Worked exercise: searching crystals of space group P3m1 that contain arsenic for a given bulk modulus

Among 16 crystals of space group P3m1 that contain arsenic, one with a bulk modulus of 74.84 GPa, within 0.60 GPa, is to be found. Candidates are calculated one by one with r2SCAN in GPAW 26.7.0.

Earlier calculations give the mean nearest-neighbour distance of each candidate, listed in the table below.

\begin{tabular}{lr}
\hline
candidate & mean nearest-neighbour distance (Å) \\
\hline
Ga3InAsP3 & 2.409 \\
AlInAsP & 2.481 \\
Ga5InAs6 & 2.467 \\
AlInAs2 & 2.505 \\
Ga3SbAs2 & 2.487 \\
AlIn2As3 & 2.544 \\
GaInAs2 & 2.521 \\
AlGa2SbAs2 & 2.490 \\
In2AsP & 2.581 \\
Al2SbAs & 2.533 \\
AlGaInAs3 & 2.482 \\
AlGa5As6 & 2.458 \\
Ga5BAs6 & 2.358 \\
Al2BiAs & 2.559 \\
Al3In3As5P & 2.491 \\
Al3Ga3As5P & 2.436 \\
\hline
\end{tabular}

Earlier calculations on crystals of space group P3m1 that contain arsenic show that the bulk modulus mostly decreases as the mean nearest-neighbour distance increases. This rule, which we apply only to crystals of space group P3m1 that contain arsenic, guides the choice. We start with Ga5BAs6. The calculation gives 80.00 GPa. Too high. We therefore choose Ga3InAsP3, whose mean nearest-neighbour distance is larger (2.409 Å), and find 78.91 GPa. This is too high, so we turn to a crystal with a larger mean nearest-neighbour distance: Al3Ga3As5P, with 2.436 Å. It gives 77.79 GPa. The linear estimate from the last two results is a mean nearest-neighbour distance of about 2.507 Å. We take AlInAs2, whose mean nearest-neighbour distance of 2.505 Å is nearest, and obtain 66.45 GPa. Drawing a straight line through the last two points, we expect the target near a mean nearest-neighbour distance of 2.454 Å. The closest remaining candidate is AlGa5As6, at 2.458 Å, which yields 74.86 GPa. We have found the crystal we were looking for, which ends the search.